Among 9 crystals that contain nickel, I looked for one with a shear modulus of 46 GPa, give or take 1 GPa. Each candidate was calculated separately with SevenNet-0 in SevenNet 0.13.0. From earlier calculations we already know the volume per atom of every candidate:

| candidate | structure | volume per atom (Å³) |
|---|---|---|
| InNi2AgBi | P3m1 | 18.8 |
| ZrNiSn | P-62m | 18.0 |
| NiAgIr2 | P4mm | 14.3 |
| Ni2PtRuSi4 | Pm | 13.4 |
| Ni3Pd2Pt2IrSi4 | Pm | 13.4 |
| In2NiAuPd2 | P3m1 | 16.8 |
| Fe3Co4Ni4Pt | Pmm2 | 11.4 |
| Ta4CoNi | P4/mmm | 17.3 |
| Nb5VNi2 | P-4m2 | 16.0 |

Looking at earlier results for crystals that contain nickel, those with a larger volume per atom tend to have a lower shear modulus. I used that to pick candidates. I started with Ta4CoNi, which gives 20 GPa. Too low means going to a smaller volume per atom. For Ni2PtRuSi4 (volume per atom 13.4 Å³) the result is 46 GPa. Ni2PtRuSi4 meets the target with 46 GPa, against 46 GPa, after two runs.